The target is a surface energy of 1.918 J/m², within 0.070 J/m², among 10 films with (11-20) faces. Calculations with PBE in the unnamed plane-wave code were done for one candidate at a time.

The following table shows the mean nearest-neighbour distance of each candidate, which was obtained in earlier calculations.

```
candidate         crystal structure    film  mean nearest-neighbour distance (Å)
Al5As2P3(11-20)                 R3m   5.9 Å                                 2.39
MgO(11-20)                 wurtzite   5.0 Å                                 1.93
Pb4TeSeS2(11-20)                R3m   4.4 Å                                 2.80
Si2GeC(11-20)                  P3m1   5.2 Å                                 2.00
EuGdO2(11-20)                   R3m   7.7 Å                                 2.22
NbSiC2(11-20)                  P3m1   8.0 Å                                 1.92
GaAlN2(11-20)                  P3m1   6.3 Å                                 1.85
Y2ScAlO6(11-20)               P-6m2   3.5 Å                                 1.96
Li2ClF(11-20)                  P3m1  14.2 Å                                 1.96
Cs2O(11-20)                    R-3m   6.4 Å                                 2.65
```

Among films with (11-20) faces, previous results show that the surface energy is mostly lower where the mean nearest-neighbour distance is larger, so the choice was guided by the mean nearest-neighbour distance. First, Li2ClF(11-20) was calculated, and the result is -0.070 J/m². Since the result is too low, I moved to NbSiC2(11-20), whose mean nearest-neighbour distance is smaller at 1.92 Å, and this gives 1.893 J/m². As this falls within the tolerance, this crystal is the one sought, and no further crystals were examined.